Among 12 crystals of space group R-3m, we look for a transverse speed of sound of 2.075 km/s, within 0.200 km/s. Calculations with PET-MAD-S 1.6 in UPET test the candidates one after another.

Earlier calculations give the mean nearest-neighbour distance of each candidate. The table lists them.

<table>
<tr><th>candidate</th><th>mean nearest-neighbour distance (Å)</th></tr>
<tr><td>Ca3La3Pb2</td><td>3.56</td></tr>
<tr><td>Zn6Bi3As</td><td>2.62</td></tr>
<tr><td>BaCdF4</td><td>2.38</td></tr>
<tr><td>LiAu4</td><td>2.76</td></tr>
<tr><td>SrLa</td><td>3.88</td></tr>
<tr><td>Hf3Ti4N7</td><td>2.18</td></tr>
<tr><td>Sc4InN5</td><td>2.25</td></tr>
<tr><td>CdPbS2</td><td>2.81</td></tr>
<tr><td>TaAlC2</td><td>2.18</td></tr>
<tr><td>ZrAg</td><td>3.04</td></tr>
<tr><td>RbLuF4</td><td>2.28</td></tr>
<tr><td>ScAlN2</td><td>2.11</td></tr>
</table>

The choice is guided by earlier results. In crystals of space group R-3m, a larger mean nearest-neighbour distance mostly comes with a lower transverse speed of sound.

1. The first candidate is Sc4InN5. Its transverse speed of sound comes out at 5.224 km/s.
2. That is too high. So a crystal with a larger mean nearest-neighbour distance comes next: ZrAg, whose mean nearest-neighbour distance is 3.04 Å. It gives 1.224 km/s.
3. Draw a straight line through the last two results. It reaches the target near a mean nearest-neighbour distance of 2.87 Å. The closest remaining candidate is CdPbS2 (2.81 Å), which gives 1.924 km/s.

That is close enough to 2.075 km/s. The search ends after three runs.